**Identifying a crystal with a specified formation energy among crystals of space group I4/mmm**

The formation energy of 17 crystals of space group I4/mmm is calculated one candidate after another with PBE in VASP 6.6.1, until one is within 0.08 eV/atom of −1.77 eV/atom.

Earlier calculations provide the mean nearest-neighbour distance for all candidates, as listed below.

| candidate | mean nearest-neighbour distance (Å) |
|---|---|
| Hf2TaNbC4 | 2.2580 |
| BaMgAs | 2.8166 |
| CaNi2Si2 | 2.4681 |
| Hf2TaC3 | 2.2633 |
| Nb2PbAs2O9 | 2.0355 |
| K4TaBiSb2O12 | 2.1767 |
| ScRe5Sn2C2 | 2.2638 |
| Ti2Cd | 2.8312 |
| CrW2MoO12 | 1.8544 |
| WMo4 | 2.6489 |
| YFe2Sb2 | 2.7535 |
| RbNi2As2 | 2.5952 |
| Al4Sn | 2.8821 |
| NbMo4 | 2.6564 |
| TiAl2W | 2.7568 |
| Mg2CdSn2S5 | 2.6512 |
| Zr2N2O | 2.0494 |

For crystals of space group I4/mmm, earlier results indicate that the formation energy is mostly higher when the mean nearest-neighbour distance is larger. This rule guided the next choice.

The first candidate is Hf2TaC3, with a formation energy of −0.91 eV/atom. Because the result is too high, CrW2MoO12 is calculated next, as its mean nearest-neighbour distance of 1.8544 Å is smaller. It gives −1.82 eV/atom. The result matches the target of −1.77 eV/atom, so this is the crystal sought. The search took two runs.